The question is this. At what pressure does the mean nearest-neighbour distance of CdAs2O6 (P-31m) reach 1.8940 Å, within 0.0008 Å? We answer it with PBEsol calculations in Quantum ESPRESSO 7.5. The available settings are 0, 1.5, 3 and 6 GPa. No others can be run.

At 1.5 GPa, the starting point, the value is 1.9058 Å. The result so far is too high. Physics gives a guide here: pressure usually brings the atoms closer together. Following it, we choose 3 GPa and obtain 1.9017 Å. From the last two runs, a linear estimate gives roughly 5.8 GPa. The closest setting we can use is 6 GPa. There the value is 1.8942 Å. That is close enough to 1.8940 Å. The search stops after three runs.